We want to find the thickness of a hydrogen-capped film with (10-11) faces at which C (R-3) has an ionisation energy of 3.98 eV, to within 0.03 eV, using PBE in SIESTA. The crystal structures used here had been relaxed beforehand with PBEsol. The calculations can only be carried out at 4, 7.1, 10.3 and 13.4 Å, so the answer has to come from among these settings.

The first run, at 13.4 Å, gives 3.91 eV. Since the extreme setting we began with gave a value that was too low, the search could only proceed in one direction. Running 10.3 Å next gave 3.99 eV. With that, the result sits within the tolerance of the target, and the search closes after two runs.